This search varies the pressure for Al4In2Sb5N (P3m1) until its lattice parameter a comes within 0.01 Å of 4.22 Å. Each run uses PBEsol in VASP 6.6.1. Runs are possible only at 0, 1.5, 3, 4.5 and 6 GPa.

The first run, at 0 GPa, gives 4.27 Å. The current result is too high. It is known that pressure usually shortens the lattice parameters. This points to 1.5 GPa, which gives 4.22 Å. The value falls within the tolerance. No further run is needed.